A crystal with a prescribed lattice parameter c from among crystals of space group P-4m2 that contain sulfur

Among 8 crystals of space group P-4m2 that contain sulfur, I looked for one with a lattice parameter c of 5.973 Å within 0.020 Å, calculating the lattice parameter c with PBEsol+D3(BJ) in GPAW for one candidate at a time.

I list below the mean atomic mass of each candidate, which is known in advance.

| candidate | mean atomic mass (u) |
|---|---|
| TlCuS2 | 83.0 |
| MgHgS2 | 72.3 |
| ZnHgS2 | 82.5 |
| CdHgS2 | 94.3 |
| Mg2SeS | 39.9 |
| Hg2SeS | 128.1 |
| Cd2SeS | 84.0 |
| Zn2SeS | 60.4 |

The choice of candidates was guided by earlier results for crystals of space group P-4m2 that contain sulfur, in which a higher mean atomic mass was mostly accompanied by a larger lattice parameter c.

I began with ZnHgS2 and found a lattice parameter c of 5.657 Å.

That is too low. Moving to a higher mean atomic mass, I calculated Hg2SeS, whose mean atomic mass is 128.1 u, and found 5.967 Å.

This matches the target of 5.973 Å within the tolerance, so the search ended here after two runs.